Suppose we want the mean nearest-neighbour distance of Cs2YAsSe (P-6m2) to be 3.0504 Å, give or take 0.0020 Å. What share of Y replaced by Sc is needed? Calculations with PET-OMAD-S, using UPET, will tell us. Only the following settings are available for the runs: 0, 33.3, 66.7 and 100 %.

Our first calculation is at 66.7 %. The result is 3.0544 Å.

The value is too high, but with only one run we do not yet know which direction to take. A second run at 100 % gives 3.0490 Å. That falls within the tolerance, and the search is complete.